Calculations with MACE-MPA-0 in MACE 0.3.16 are made for one candidate at a time, to find which of 12 crystals of space group R3m that contain silver has a maximum zone-centre phonon frequency without LO shift of 284.27 cm⁻¹ within 7.00 cm⁻¹. Earlier calculations give the following values of the volume per atom for the candidates.

```json
[
  {"candidate": "La2AgIrSb2", "volume per atom (Å³)": 27.9},
  {"candidate": "Al2NiAg", "volume per atom (Å³)": 15.0},
  {"candidate": "AlAgTe2", "volume per atom (Å³)": 32.0},
  {"candidate": "Al2CuAg", "volume per atom (Å³)": 15.5},
  {"candidate": "Al7GaAg4", "volume per atom (Å³)": 19.2},
  {"candidate": "KAgIBr", "volume per atom (Å³)": 33.8},
  {"candidate": "InAgAsCl", "volume per atom (Å³)": 28.9},
  {"candidate": "Ni3Ag3Sn2", "volume per atom (Å³)": 16.1},
  {"candidate": "GaAgSeO", "volume per atom (Å³)": 15.8},
  {"candidate": "Mg2Ag2CO", "volume per atom (Å³)": 14.3},
  {"candidate": "Cu3Ag3Sn2", "volume per atom (Å³)": 17.1},
  {"candidate": "CoAgSi2As2", "volume per atom (Å³)": 17.1}
]
```

Earlier results for crystals of space group R3m that contain silver show that a larger volume per atom mostly goes with a lower maximum zone-centre phonon frequency without LO shift. This is used to guide the choice. The search starts with Ni3Ag3Sn2, giving 177.40 cm⁻¹. As the value is too low, Mg2Ag2CO is calculated next, its volume per atom being smaller at 14.3 Å³. The result is 439.78 cm⁻¹. The last two results, joined by a straight line, suggest a volume per atom of about 15.4 Å³. Among those left, Al2CuAg (15.5 Å³) is closest, and it gives 284.91 cm⁻¹. This crystal is therefore the one sought, and the search is ended.